Finding the biaxial strain in the (0001) plane that gives MgZnTe2 (P3m1) the wanted band gap

I want to know at which biaxial strain in the (0001) plane the band gap of MgZnTe2 (P3m1) comes to 1.506 eV, within 0.010 eV. To find out, I run LDA calculations in SIESTA. The settings at which I am able to carry out runs are -2.4, -1.2, 0, +1.2 and +2.4 %.

My first run is at +2.4 %. The result is 1.258 eV. My first run used a setting at the end of the range, and its value came out too low. Only settings on one side remain, so I try +1.2 % next, which gives 1.433 eV. The direction was right and the step too small. At 0 %, further on, the value is 1.500 eV. That is close enough to the target of 1.506 eV, and I stop after three runs.

To close, I list the runs described above in the table below, kept in the order in which I ran them.

| strain (%) | band gap (eV) |
|---|---|
| 2.4 | 1.258 |
| 1.2 | 1.433 |
| 0 | 1.500 |